## Picking a crystal by its linear thermal expansion coefficient at 300 K from among crystals that contain yttrium

The task: find among 13 crystals that contain yttrium one whose linear thermal expansion coefficient at 300 K is 5.7 ×10⁻⁶/K, within 0.3 ×10⁻⁶/K. I worked through the candidates one at a time with PBEsol in VASP.

The table below lists the Debye temperature for every candidate, taken from earlier calculations.

| candidate | structure | elastic Debye temperature (K) |
|---|---|---|
| Y2ScGaN4 | R-3m | 551.3 |
| Y2ZnCu | Heusler | 286.6 |
| YPdBi | half-Heusler | 244.2 |
| Y2TlAg | Heusler | 215.0 |
| YB2C2 | P4/mbm | 832.1 |
| YSc3Pt4Sb4 | P-43m | 294.2 |
| YTe | WC type | 267.1 |
| Y2SO2 | P-3m1 | 490.2 |
| YRu2Ge2 | I4/mmm | 350.4 |
| LuYV2O8 | I-4m2 | 449.6 |
| YMg2B6 | R-3m | 904.5 |
| Na3Lu2YS6 | C2/m | 323.6 |
| YPtBi | half-Heusler | 231.6 |

Among crystals that contain yttrium, earlier results suggest that a higher Debye temperature mostly goes with a smaller linear thermal expansion coefficient at 300 K. That gave me a way to choose.

I started with Y2SO2, which gives 8.4 ×10⁻⁶/K. The result is above the target, so I picked YB2C2, whose Debye temperature is higher at 832.1 K. It gives 5.9 ×10⁻⁶/K. That meets the target of 5.7 ×10⁻⁶/K, so this crystal is the one.